Search among films that contain tin for a given surface energy

One candidate at a time, the surface energy of 12 films that contain tin is calculated with PBEsol in the unnamed plane-wave code until one lies within 0.030 J/m² of 0.568 J/m². From earlier calculations, the mean nearest-neighbour distances of the candidates are as follows.

| candidate | crystal structure | film | mean nearest-neighbour distance (Å) |
|---|---|---|---|
| InAgSn(010) | Amm2 | 5.2 Å | 2.915 |
| SnSe(001) | rock salt | 8.9 Å | 2.876 |
| Mg3Sn(0001) | P6_3/mmc | 7.7 Å | 3.137 |
| Pt2Sn3(0001) | P6_3/mmc | 6.5 Å | 2.696 |
| Ni3Sn3Bi(010) | Cm | 10.2 Å | 2.563 |
| Ge2Sn3C(11-20) | P3m1 | 8.1 Å | 2.401 |
| SiSn2Pb(11-20) | R3m | 6.7 Å | 2.719 |
| CdSnO3(11-20) | R-3 | 8.2 Å | 2.064 |
| GeSn2N4(010) | P2_1/m | 6.6 Å | 1.888 |
| CuAg2Sn(100) | P2_1/m | 14.6 Å | 2.719 |
| CdSn4Se5(100) | I4/m | 14.0 Å | 2.763 |
| BeSnP2(110) | I-42d | 5.7 Å | 2.218 |

Among films that contain tin, a larger mean nearest-neighbour distance has mostly gone with a lower surface energy in earlier results. The choice of candidates follows this trend.

1. The search opens with InAgSn(010), which gives 0.654 J/m².
2. The value lies above the target, so the search turns to a larger mean nearest-neighbour distance and takes Mg3Sn(0001), at 3.137 Å. This gives 0.570 J/m².

This meets the target: Mg3Sn(0001) gives 0.570 J/m², after two runs in all.